## Tuning the density of states near the Fermi level of NaIn2 (P6/mmm) by thickness of a film with (10-11) faces

My aim in this section is to find the thickness of a film with (10-11) faces at which NaIn2 (P6/mmm) attains a density of states near the Fermi level of 0.444 states/eV per atom, to within 0.010 states/eV per atom. The calculations were done with r2SCAN, using GPAW. Before these calculations, I relaxed the structures with a different method, PBE. The available data are limited to the settings 5.5, 8.3, 11.1 and 13.8 Å.

The run at 13.8 Å, with which I began, gives 0.415 states/eV per atom.

I began at one end of the range of settings, and the result there was too low. All remaining candidates lie on the opposite side, so the second run uses 11.1 Å. It gives 0.441 states/eV per atom. With this result inside the tolerance, no further runs are needed. The search took two runs.